Selection among films with (010) faces by net spin moment per atom

The question is which of 12 films with (010) faces has a net spin moment per atom of 1.34 μB, within 0.05 μB. The net spin moment per atom is calculated for one candidate at a time with PBE in VASP 6.6.1. Structural relaxation preceded the calculations and was carried out with PBEsol.

The following table lists the candidates together with their density of states near the Fermi level, taken from earlier calculations.

```
candidate          crystal structure                     film  DOS within 0.2 eV of the Fermi level (states/eV per atom)
MnFe2Ni3B6(010)                    –   9 Å, Mn at the surface                                                      0.439
CoNiPt(010)                     Imm2                    8.9 Å                                                      1.269
TaCrO4(010)                     Cmmm                   13.1 Å                                                      0.106
FeTe2(010)                         –   9 Å, Te at the surface                                                      0.939
FeCoRu(010)                        –   8 Å, Ru at the surface                                                      1.254
NbMn(010)                          –  11 Å, Mn at the surface                                                      1.036
FeNiB(010)                         –   8 Å, Fe at the surface                                                      0.783
Fe3Co5Ni5Ru2(010)                  –   9 Å, Ru at the surface                                                      1.350
Fe2Ni3PdB3(010)                    –   8 Å, Pd at the surface                                                      0.677
AlCo2Ir(010)                    Immm                    6.1 Å                                                      0.977
FeCoNi(010)                     Imm2                    5.3 Å                                                      1.248
Fe3Te4Se2(010)                     –   9 Å, Se at the surface                                                      0.750
```

Among films with (010) faces, a higher density of states near the Fermi level has mostly gone with a larger net spin moment per atom in earlier results, and the choice is made accordingly.

For AlCo2Ir(010), the first candidate, the calculation gives 0.81 μB. Too low a result calls for a higher density of states near the Fermi level. The candidate Fe3Co5Ni5Ru2(010), at 1.350 states/eV per atom, gives 1.33 μB. This crystal is therefore the one sought, and the search ends.